## Search among crystals of space group P2_1/c for a target effective hole mass

Candidates: 13 crystals of space group P2_1/c. Wanted: an effective hole mass of 1.6 mₑ, allowing 0.1 mₑ. Each is calculated in turn with rVV10 in the unnamed code.

Table of band gaps for the candidates, taken from earlier calculations:

```
candidate	band gap (eV)
H2C4SN	2.76
H3C3S	1.31
ZnH10C10N2F4	2.61
Ge2SeS	1.08
H4CSN2	4.07
SnH20Se2C8Cl4	2.24
ZnGe2H6	2.35
SnHCl2	2.79
PbHCl2	0.63
ZnSi2H6	2.45
H2C4NO	2.98
H2SeC4N	2.60
C5Br4	1.73
```

Guide for the search: among crystals of space group P2_1/c, the band gap and the effective hole mass have mostly risen together in earlier results, a larger band gap going with a larger effective hole mass.

For PbHCl2, taken first, the calculated effective hole mass is 1.2 mₑ. Going to a larger band gap because the value is too low: Ge2SeS, band gap 1.08 eV, result 0.5 mₑ. Ge2SeS breaks the rule of thumb, moving away from the target. So the band gap does not settle the matter by itself. Carrying on. Since the last result is too low, tried SnH20Se2C8Cl4 (a larger band gap, 2.24 eV) and got 2.8 mₑ. Linear estimate from the last two results: target near a band gap of 1.63 eV. Closest remaining candidate is C5Br4 (1.73 eV). Result: 1.5 mₑ. This is the crystal sought (target 1.6 mₑ). Search stopped after four runs.